Calculations in Quantum ESPRESSO with LDA give the minimum direct gap of one candidate at a time. The search covers 10 crystals of three elements. The target is 1.81 eV, within 0.20 eV. The mean atomic mass of each candidate is already known:

| candidate | structure | mean atomic mass (u) |
|---|---|---|
| Zn4CdS5 | I-4m2 | 53.4 |
| MgHfO3 | R3c | 50.2 |
| CsBr2F | P4/mmm | 77.9 |
| K4CdP2 | R-3m | 47.2 |
| Al3InAs4 | R3m | 61.9 |
| AlB3N4 | P-6m2 | 14.4 |
| TiGeO4 | P6_3mc | 30.7 |
| Cd5Te4S | R3m | 110.5 |
| MgSiO3 | Pnma | 20.1 |
| BaZrS3 | cubic perovskite | 64.9 |

The choice is guided by earlier results. In crystals of three elements, a higher mean atomic mass mostly comes with a smaller minimum direct gap.

Candidate one is BaZrS3. Its calculated minimum direct gap is 0.64 eV. The value is below the target. Next is MgHfO3, with a lower mean atomic mass of 50.2 u. It gives 5.35 eV. Draw a straight line through the last two results. It reaches the target near a mean atomic mass of 61.2 u. The closest remaining candidate is Al3InAs4 (61.9 u), which gives 0.94 eV. By a straight line through the last two points, the target needs a mean atomic mass near 59.6 u. Zn4CdS5 is closest, at 53.4 u, and gives 1.70 eV. That is close enough to 1.81 eV. The search ends after four runs.